At which share of Al replaced by Hf does the lattice parameter a of AlNi (CsCl type) reach 2.91 Å, within 0.01 Å? We answered this with calculations using PBEsol in the unnamed plane-wave code. Calculations are available only at 0, 3.12, 6.25 and 12.5 %, so the answer is limited to these settings.

We started at 3.12 %, which gives 2.87 Å.

This is too low, and since one run does not show which way to go, we made a second run at 12.5 %, which gives 2.91 Å.

This lies within the tolerance around the target of 2.91 Å, so the search ends after two runs.